Finding the biaxial strain in the (001) plane that gives ZnCu2GeSe4 (I-42m) a chosen strain normal to the plane

For ZnCu2GeSe4 (I-42m), the question is which biaxial strain in the (001) plane brings the strain normal to the plane to -1.226 % within 0.200 %. Calculations with HSE06 in the unnamed code were used to find out. Because the available runs cover just -2, -1, +1 and +2 %, the question can only be answered to the resolution of these settings.

A first run was made at -2 %, and the result is 2.358 %.

It is known that a crystal that is stretched in a plane usually gets thinner across it. As the result up to this point was too high, this pointed towards +1 %, which gave -1.141 %. This is close enough to -1.226 % to meet the tolerance, and so the search ended.